Problem: at which strain along [001] under uniaxial stress does the volume per atom of ZrMoP2 (Imm2) reach 16.036 Å³, within 0.005 Å³? Calculations with PBEsol in VASP 6.6.1 answer this. The calculations are restricted to the settings 0, +0.5, +1 and +1.5 %.

First run: 0 %, result 15.972 Å³.

The current result is too low. It is known that stretching a crystal usually gives it more volume. The search therefore moves to +0.5 %, which yields 16.004 Å³.

From the last two runs, a straight line puts the target near +1.00 %. Taking the closest setting, +1 %, gives 16.036 Å³.

The result lies within the tolerance, and the search stops here, after three runs.